Adjusting the transverse speed of sound of NaH (rock salt) by varying the share of Na replaced by K

Target: a transverse speed of sound of 3.36 km/s for NaH (rock salt), within 0.05 km/s, reached by adjusting the share of Na replaced by K. Method: PBE, in GPAW. Within this protocol, a run can be made at each of 0, 25, 50, 75 and 100 %, and at no setting outside this list.

We begin at 75 %, which yields 2.89 km/s. The value is too low so far. To learn how it responds, the next run is at 50 %, giving 3.08 km/s. The value moved toward the target but did not reach it. Going further, to 25 %, gives 3.33 km/s. The deviation from the target is now within the tolerance. The search therefore ends after three runs.